This entry records a search for the biaxial strain in the (110) plane at which GeO2 (P4_12_12) attains a density of 3.94 g/cm³ to within 0.01 g/cm³, using PBEsol in VASP 6.6.1. For this question the available runs cover -1.6, -0.8, 0, +0.8 and +1.6 % only.

The opening run is made at +0.8 % and comes out at 3.86 g/cm³.

So far the result is too low. It is known that stretching a crystal usually lowers its density, so −0.8 % is the natural next step, and it gives 3.94 g/cm³.

This result lies within the tolerance, and the search ends.